## The strain along [010] under uniaxial stress at which Nb3VCN3 (Pmm2) reaches a target uniaxial stress

For Nb3VCN3 (Pmm2), we search for the strain along [010] under uniaxial stress at which the uniaxial stress equals 9.37 GPa within 1.00 GPa. All runs use PET-OMAD-S in UPET. Only -2, -1, +1 and +2 % are available as settings for the runs.

The first run, at −2 %, gives −11.98 GPa. The current result is too low. We use the fact that more stretching needs more tensile stress and choose −1 % as the next setting. This run gives −5.57 GPa. A straight line through the last two runs reaches the target at about +1.3 %. The nearest available setting, +1 %, gives 5.02 GPa. The linear estimate from the last two runs points to about +1.8 %. We run at +2 %, the closest available setting, and obtain 9.43 GPa. That is close enough to the target 9.37 GPa, and the search ends. It takes four runs in total.

The table lists every run described above, in the order in which we make them.

```
strain (%),uniaxial stress (GPa)
-2,-11.98
-1,-5.57
1,5.02
2,9.43
```